Which pressure gives Co2NiSi6 (Immm) a lattice parameter b of 5.39 Å? We accept any result within 0.01 Å. To find out, we run PBE calculations in SIESTA. Only the following settings can be chosen for a run: 0, 5, 10, 15 and 20 GPa.

First we try 10 GPa. We obtain 5.30 Å. The current value is too low. Here the physics helps, since pressure usually shortens the lattice parameters. The next setting is therefore 5 GPa. It gives 5.34 Å.

Let us use a straight line through the last two results. It suggests about −1.2 GPa. The closest setting we can run is 0 GPa. The result there is 5.39 Å. This value lies within the tolerance. The search ends after three runs.